### Finding the biaxial strain in the (0001) plane at which PtSnSeS3 (P3m1) reaches a target band gap

At which biaxial strain in the (0001) plane does the band gap of PtSnSeS3 (P3m1) reach 0.41 eV, within 0.01 eV? We answer this with optB88-vdW calculations in VASP. Before these calculations, all structures had been relaxed with PBE+D3(BJ). Only a fixed set of settings can be used. These are -0.8, 0, +0.8 and +1.6 %.

At 0 %, the first run gives 0.52 eV.

Too high. With only one point, the direction is unclear. A run at +1.6 % gives 0.40 eV.

This meets the target. At +1.6 %, the value is 0.40 eV. The search took two runs.